We now ask at which share of Ag replaced by Cu the density of AgBr (rock salt) reaches 6.545 g/cm³, to within 0.007 g/cm³, and we answer this with calculations using PBEsol in VASP. In answering this, we are restricted to the settings at which a run can be made, namely 0, 25, 50, 75 and 100 %.

At 50 %, the first calculation gives a value of 6.612 g/cm³.

We are above the target and need a second point to see which way to go. At 75 % the calculation gives 6.544 g/cm³. This meets the target of 6.545 g/cm³ within the tolerance, which brings the search to an end.